Search over pressure for a set mean nearest-neighbour distance in ZrHf7Si8 (Pmmm)

The target is a mean nearest-neighbour distance of 2.6971 Å for ZrHf7Si8 (Pmmm), with a tolerance of 0.0009 Å. The setting varied is pressure. Each run is an r2SCAN calculation in VASP. The choice of setting is limited to 0, 4, 8 and 16 GPa.

Starting at 16 GPa gives a value of 2.6770 Å. The value so far is too low. It is known that pressure usually brings the atoms closer together. The next setting is therefore 8 GPa. It gives 2.6854 Å. The next setting comes from a straight line through the last two runs, which gives about -3.1 GPa. The nearest available choice is 0 GPa. The run there gives 2.6995 Å. One result at 0 GPa and one at 8 GPa lie on either side of the target. The next run is at 4 GPa, in between. It gives 2.6973 Å. This is within the tolerance of the target. The search ends. Interpolating between runs gives about 4.07 GPa for exactly 2.6971 Å.